The target was a density of 3.85 g/cm³, with a tolerance of 0.20 g/cm³, and the candidates were 13 crystals that contain indium. Each run used PBE in GPAW and covered a single candidate. We already had the mean atomic mass for all candidates, as shown in the table.

| candidate | structure | mean atomic mass (u) |
|---|---|---|
| Al2InSb3 | Imm2 | 89.0 |
| Al5In | C2/m | 41.6 |
| In3Pt2 | P-3m1 | 146.9 |
| ZrInCuBi | P4/nmm | 119.6 |
| CaIn2SbP | P6_3mc | 84.5 |
| In3Ag2AuSn2 | Pm | 124.3 |
| AlInCdTe4 | I-4 | 109.2 |
| GaIn3SbAs3 | Pm | 95.1 |
| Cs2InCuCl6 | Fm-3m | 65.7 |
| Cs2LiInI6 | P4/mmm | 114.9 |
| Al3InN4 | C2/m | 31.5 |
| GaInP2 | P3m1 | 61.6 |
| InCuSeS | R3m | 72.3 |

The choice was guided by earlier results for crystals that contain indium: among them, a higher mean atomic mass mostly came with a higher density.

The search started with Cs2LiInI6. Its density was 4.26 g/cm³. The last value exceeded the target, so AlInCdTe4, with its lower mean atomic mass of 109.2 u, was calculated next, giving 5.19 g/cm³. The calculation for AlInCdTe4 moved the result away from the target. The rule of thumb had not held here, so mean atomic mass could not be the whole story, and we went on. Since the last result was too high, a candidate with a lower mean atomic mass was taken. For GaIn3SbAs3 (95.1 u), 5.34 g/cm³ was obtained. For GaIn3SbAs3, the result went the wrong way despite the rule of thumb. Clearly mean atomic mass was not all that mattered, and the search continued. Being too high, the result led to the choice of InCuSeS, a crystal with a lower mean atomic mass of 72.3 u, which yielded 5.11 g/cm³. The last value exceeded the target, so GaInP2, with its lower mean atomic mass of 61.6 u, was calculated next, giving 4.30 g/cm³. Since the last result was too high, a candidate with a lower mean atomic mass was taken. For Al5In (41.6 u), 3.77 g/cm³ was obtained. This crystal met the target within the tolerance, and the search ended after six runs.